We determine the share of Si replaced by Ga at which PdSi (Pnma) has a lattice parameter b of 3.44 Å. The tolerance is 0.01 Å. Calculations use PBE as implemented in VASP 6.6.1. Calculations are available only at 0, 6.25, 12.5 and 25 %.

Our first run uses 25 % and returns 3.37 Å. A value that is too low results from the first, extreme setting. Only the settings on one side stay in play. 12.5 % follows and gives 3.40 Å. The direction is correct and the distance is not yet sufficient. A run at 6.25 % returns 3.44 Å. It matches 3.44 Å within the tolerance. The search ends after three runs.